Which crystal, of 11 crystals that contain yttrium, reaches a formation energy of -1.083 eV/atom, within 0.100 eV/atom? Candidates are calculated singly with r2SCAN in the unnamed code.

Each candidate's mean atomic mass, known beforehand, is given below.

```
candidate   structure  mean atomic mass (u)
YScNb2O8           P2                  37.3
YSc2N3           C2/m                  36.8
Y5ScAs3Te3         Cm                  91.4
Y5Si3C       P6_3/mcm                  60.1
Y2HfSiO7           Cm                  45.1
YGa3N4             Cm                  44.3
YSc4N5           Immm                  33.9
Y3Sc2InN6        C2/m                  46.3
YScSn          I4/mmm                  84.2
Y3Mg3AgAu2       Amm2                  93.5
YPd3I2N2           Cc                  86.2
```

In earlier results for crystals that contain yttrium, mean atomic mass and formation energy mostly rise together. A candidate with a higher mean atomic mass is therefore expected to have a higher formation energy.

The search starts with YScNb2O8, which gives -3.391 eV/atom. The last result is too low. A higher mean atomic mass points to Y5ScAs3Te3 (91.4 u), which gives -1.728 eV/atom. Too low. Next comes Y3Mg3AgAu2, with a higher mean atomic mass of 93.5 u. Result: -0.354 eV/atom. The search ends here without a match. Going by the results so far and the search rule, the wanted crystal should have a mean atomic mass between 91.4 u and 93.5 u. None of the untried candidates falls in that range. The closest result was that of Y5ScAs3Te3, at -1.728 eV/atom.